### Finding the biaxial strain in the (001) plane that gives Mn2ZnPd (P4/mmm) a chosen volume per atom

This part searches for a value of the biaxial strain in the (001) plane that brings the volume per atom of Mn2ZnPd (P4/mmm) to 14.679 Å³. Results within 0.010 Å³ count as a match. The method is PBE, and the program is the unnamed code. Runs are possible only at the following settings: -1.2, 0, +1.2 and +2.4 %.

The first run, at +1.2 %, gives 14.775 Å³. So far the result is too high. Since stretching a crystal usually gives it more volume, the next setting should be 0 %. The run with 0 % gives 14.672 Å³. The result matches 14.679 Å³ within the tolerance. So the search stops after two runs.